Share of Y replaced by Al required for a target lattice parameter a in YF3 (ReO3 type)

At which share of Y replaced by Al does the lattice parameter a of YF3 (ReO3 type) reach 4.23 Å, within 0.04 Å? This is answered with PBE calculations in SIESTA 5.4.2. The available settings are limited to 0, 25, 75 and 100 %.

At 75 % the result is 3.86 Å.

Below target, direction not yet known. A second run at 25 % yields 4.23 Å.

The target is 4.23 Å, and this result is within tolerance. The search ends after two runs.